How the minimum direct gap of MoTeSe (P-6m2) responds to biaxial strain in the (0001) plane

At which biaxial strain in the (0001) plane does MoTeSe (P-6m2) have a minimum direct gap of 0.94 eV, to within 0.02 eV? We address this with r2SCAN calculations in GPAW. The atomic positions and cell shapes were taken from a prior rev-vdW-DF2 relaxation. The set of possible settings was limited to -3, -2, -1 and 0 %.

Run one is at 0 %, with a result of 0.57 eV.

Since the first setting lies at one end of the range, a result that is too low leaves only one side open. The search moves to -1 %. This run gives 0.68 eV.

Fitting a straight line to the last two runs points to about -3.4 %. We take -3 % as the nearest option. The result is 0.93 eV.

The result is within the tolerance. No further runs are needed.